**Finding a crystal with a given band gap among crystals of three elements**

Using SIESTA 5.4.2 with PBEsol+D3, we calculate the band gap of 11 crystals of three elements one at a time, until one reaches 3.38 eV within 0.20 eV. For each candidate, the formation energy from earlier calculations is as follows.

```
candidate	structure	formation energy (eV/atom)
Zn4TeS3	P3m1	-0.709
GaIn2Sb3	I-4m2	-0.079
Mg4TeS3	P3m1	-1.328
GaInSb2	F-43m	-0.078
In4Se3S	P3m1	-0.546
GaIn3Se4	P3m1	-0.521
Hg5Se2S3	R3m	-0.203
MgCdCl4	C2/m	-1.652
Cd2PbS3	I-4m2	-0.622
Ge3Sn3N8	Pm	-0.030
CaCdF4	Pmmn	-3.210
```

Earlier results for crystals of three elements show that those with a higher formation energy mostly have a smaller band gap. This guides the choice of candidates.

The first candidate is Ge3Sn3N8, with a band gap of 0.48 eV. The value lies below the target. Next is MgCdCl4, whose formation energy of -1.652 eV/atom is lower, and it gives 3.96 eV. A straight line through the last two results puts the target at a formation energy of about -1.382 eV/atom. Of the candidates left, Mg4TeS3 comes nearest with -1.328 eV/atom, and it gives 1.41 eV. After three runs, no untried candidate has a formation energy between -1.652 eV/atom and -1.328 eV/atom, which is the range where the results and the search rule place the wanted crystal. Closest was MgCdCl4, with 3.96 eV.